For Mg2ZnCdS4 (P3m1), the aim is a minimum direct gap of 3.37 eV within 0.03 eV, reached by varying the thickness of a film with (11-20) faces. The runs use RPBE in SIESTA 5.4.2. The geometries used here come from an earlier relaxation with PBE. Calculations are available only at the settings 4, 6, 8.1 and 10.1 Å.

At 6 Å, the initial run gives 2.91 eV.

This value is too low, and a single run does not show which direction to take, so a second run is made at 4 Å. It gives 3.39 eV. This satisfies the tolerance, which concludes the search.